The aim is to find the share of Sb replaced by P that gives YSb (rock salt) a shear modulus of 63 GPa, to within 1 GPa. We run calculations with PBEsol in VASP 6.6.1 to find it. The runs are limited to 0, 25, 50, 75 and 100 %.

We begin with a run at 25 %. It gives 42 GPa.

The value is too low. With only one run, we do not know which direction helps. We try 0 % next and get 37 GPa.

The result moved away from the target. We turn around and run at 50 %. It gives 47 GPa.

The last step went the right way, but not far enough. So we go further, to 75 %. This gives 54 GPa.

The last step helped, but it was too small. The next run is at 100 %, further on. It gives 63 GPa.

This is within the tolerance, and the search is finished.